**Biaxial strain in the (100) plane as a means of setting the volume per atom of Al2CoNi (P4/mmm)**

At which biaxial strain in the (100) plane does the volume per atom of Al2CoNi (P4/mmm) come to 11.469 Å³, to within 0.020 Å³? Calculations with EAM in LAMMPS 22 Jul 2025 are used to answer this. Calculations are available only at the following settings: -1.2, 0, +1.2 and +2.4 %.

The search begins at 0 %, where the result is 11.581 Å³. So far the result is too high. It is known that stretching a crystal usually gives it more volume. The search therefore moves to -1.2 %, which yields 11.463 Å³. This is close enough to the target of 11.469 Å³ to satisfy the tolerance. The search therefore ends, having required two runs.